For WS2 (single layer), the biaxial strain in its plane was sought at which the calculated film height equals 3.17 Å within 0.01 Å. All runs used PBE in VASP. Only the settings -2, -1, 0, +1 and +2 % were accessible in the calculations.

The search begins at 0 %, where the result is 3.14 Å. With the result too low and no direction yet known, a second calculation at -2 % gives 3.19 Å. Next, -1 % is chosen as the available setting nearest to -1.2 %, where a straight line through the last two results meets the target. It gives 3.17 Å. Since this is within the tolerance, no further runs are needed, and the search is complete after three runs.